The pressure is sought at which LiZnPS4 (I-4) has a volume per atom of 20.026 Å³ within 0.100 Å³. Each run is a PET-MAD-S 1.6+D3(BJ) calculation in UPET. The accessible settings are limited to 0, 1.5, 3 and 4.5 GPa.

First run: 0 GPa, with 20.784 Å³.

So far the value is too high, and pressure lowers the volume per atom. This points to 3 GPa, which gives 19.302 Å³.

The last two runs, joined by a straight line, reach the target at about 1.5 GPa. The run at 1.5 GPa, the nearest setting, yields 19.977 Å³.

The result is within the tolerance, so the search stops here, after three runs.